Screening of crystals that contain zirconium for a target value of Debye temperature

The aim is to identify which of 15 crystals that contain zirconium has a Debye temperature of 488 K, within 20 K. The Debye temperature is calculated for one candidate at a time with PBEsol in VASP 6.6.1. For each candidate, the mean nearest-neighbour distance has been obtained in earlier calculations. These values are listed here.

| candidate | mean nearest-neighbour distance (Å) |
|---|---|
| ZrHfO4 (I-4m2) | 2.057 |
| ZrSn3O8 (R-3) | 2.076 |
| ZrHfTiGeO8 (P2) | 1.928 |
| Sr2ZrTiO6 (P4/m) | 2.110 |
| ZrVC2 (P4/mmm) | 2.190 |
| ZrV2B6 (R-3m) | 1.946 |
| BaZrO3 (I4/mcm) | 2.254 |
| ZrAlAu (half-Heusler) | 2.707 |
| ZrHf (R-3m) | 3.138 |
| ZrGe2SnO8 (C222) | 1.928 |
| ZrSiGe4N8 (R3m) | 1.932 |
| Rb2Zr2O5 (P4/mmm) | 2.231 |
| Zr3Sn (Pm-3n) | 2.867 |
| ZrMo2 (cubic Laves) | 2.817 |
| ZrSiO (P4/nmm) | 2.231 |

Among crystals that contain zirconium, a larger mean nearest-neighbour distance has mostly been found together with a lower Debye temperature in earlier results, and the search is guided accordingly.

Starting with Sr2ZrTiO6, a value of 619 K was obtained.

Since the value was above the target, BaZrO3 was tried next, with a larger mean nearest-neighbour distance of 2.254 Å. The result was 479 K.

The target is met by BaZrO3, at 479 K. The search required two runs.